# A chosen entropy at 298 K sought among crystals of space group I-42d

Sought among 12 crystals of space group I-42d: an entropy at 298 K of 28.15 J/(K·mol of atoms), within 1.00 J/(K·mol of atoms). Candidates are calculated one at a time with PET-OMAD-S in UPET 0.3.1. Each candidate's mean nearest-neighbour distance is already known from earlier calculations:

\begin{tabular}{lr}
\hline
candidate & mean nearest-neighbour distance (Å) \\
\hline
CO2 & 1.3937 \\
AlAgSe2 & 2.4552 \\
AlAgS2 & 2.3249 \\
LiTlSe2 & 2.5581 \\
CuGeP2 & 2.2585 \\
TlCuSe2 & 2.4634 \\
SiO2 & 1.6213 \\
MgGeN2 & 1.9252 \\
AlAgTe2 & 2.6631 \\
ZnGeAs2 & 2.4413 \\
LiGaTe2 & 2.6494 \\
TiAlN2 & 1.9244 \\
\hline
\end{tabular}

In earlier results for crystals of space group I-42d, mean nearest-neighbour distances and entropies at 298 K mostly rise together: a larger mean nearest-neighbour distance usually means a higher entropy at 298 K. This guides the choice.

Starting with AlAgSe2: entropy at 298 K 38.34 J/(K·mol of atoms).

The result is too high, which points to a smaller mean nearest-neighbour distance. The next candidate is therefore CuGeP2, with a mean nearest-neighbour distance of 2.2585 Å, and it gives 28.12 J/(K·mol of atoms).

Close enough to 28.15 J/(K·mol of atoms), so this is the crystal sought.